The question is which of these 10 selenium-doped crystals that contain bromine has a maximum gap near the Fermi level of 3.50 eV, within 0.10 eV. The maximum gap near the Fermi level is calculated with PBEsol in GPAW, one candidate at a time. Here is the distance to the site's neighbours of each candidate, taken from earlier calculations:

```json
[
  {"candidate": "Ba2BrClF2", "crystal structure": "P4mm", "defect": "Se-doped, cell of 24 atoms", "mean distance to neighbours (Å)": 3.339},
  {"candidate": "Ge2PBr", "crystal structure": "–", "defect": "Se-doped, sheet, cell of 32 atoms", "mean distance to neighbours (Å)": 2.451},
  {"candidate": "Cs2IBr", "crystal structure": "I4/mmm", "defect": "Se-doped, −0.8% biaxial strain in the (001) plane, cell of 32 atoms", "mean distance to neighbours (Å)": 3.803},
  {"candidate": "Rb2IBr", "crystal structure": "P4/mmm", "defect": "Se-doped, cell of 32 atoms", "mean distance to neighbours (Å)": 3.460},
  {"candidate": "Ge4P2BrCl", "crystal structure": "–", "defect": "Se-doped, sheet, cell of 32 atoms", "mean distance to neighbours (Å)": 2.461},
  {"candidate": "CsBr", "crystal structure": "CsCl type", "defect": "Se-doped, cell of 32 atoms", "mean distance to neighbours (Å)": 3.690},
  {"candidate": "Li2BrCl", "crystal structure": "Imma", "defect": "Se-doped, cell of 32 atoms", "mean distance to neighbours (Å)": 2.684},
  {"candidate": "CsBrF4", "crystal structure": "Immm", "defect": "Se-doped, cell of 24 atoms", "mean distance to neighbours (Å)": 1.908},
  {"candidate": "CdIBr", "crystal structure": "–", "defect": "Se-doped, sheet, cell of 36 atoms", "mean distance to neighbours (Å)": 2.611},
  {"candidate": "Sr2H2BrCl", "crystal structure": "P4mm", "defect": "Se-doped, cell of 24 atoms", "mean distance to neighbours (Å)": 3.317}
]
```

For selenium-doped crystals that contain bromine, earlier results link a larger distance to the site's neighbours to a larger maximum gap near the Fermi level in most cases. This is used to pick the next candidate. The first candidate is Se-doped Rb2IBr, with a maximum gap near the Fermi level of 3.29 eV. To bring the value up, the next candidate has a larger distance to the site's neighbours: Se-doped CsBr (3.690 Å). The result is 3.52 eV. That matches the target within the tolerance, so the search stops with this crystal.